The aim here is to find the strain along [0001] under uniaxial stress at which the volume per atom of ZnTe (wurtzite) reaches 27.64 Å³, to within 0.02 Å³. This was done with calculations using PBEsol in VASP 6.6.1. The calculations were limited to the settings -3, -2, -1 and 0 %. Any answer therefore refers to one of these values rather than to a point in between.

Starting at 0 % gives a value of 27.95 Å³.

It is known that stretching a crystal usually gives it more volume. As the result up to this point was too high, this pointed towards −2 %, which gave 27.65 Å³.

With 27.65 Å³ at −2 %, the target is met, and two runs were needed altogether.